The goal is to find, among 11 crystals that contain indium, one with a formation energy of -0.2632 eV/atom to within 0.0200 eV/atom. We compute the formation energy candidate by candidate, using PBEsol in GPAW 26.7.0. What we have to start with is the mean atomic mass of each one:

```
candidate    structure  mean atomic mass (u)
Al2In3As5         Imm2                  77.3
GaIn4Te5          C2/m                 116.7
Y3Al2InN6         P3m1                  43.3
Al2GaInSb4        P3m1                  90.7
InGeSbS4         I-4m2                  62.5
Zr3In2Pb3N2      P-4m2                 115.3
AlIn2As3        Cmc2_1                  80.2
In4Mo             Immm                 111.0
InAgBi2          P-6m2                 160.2
ZrHfIn6           I4mm                 119.8
In2Ni2SnSb       P-4m2                  97.9
```

Going by earlier results for crystals that contain indium, those whose mean atomic mass is higher mostly have a formation energy that is higher. That steers the next pick. Starting with Y3Al2InN6, we get a formation energy of -1.1246 eV/atom. Below the target. Next is GaIn4Te5, whose mean atomic mass is higher at 116.7 u, giving -0.2715 eV/atom. This is the crystal that meets -0.2632 eV/atom, and we stop.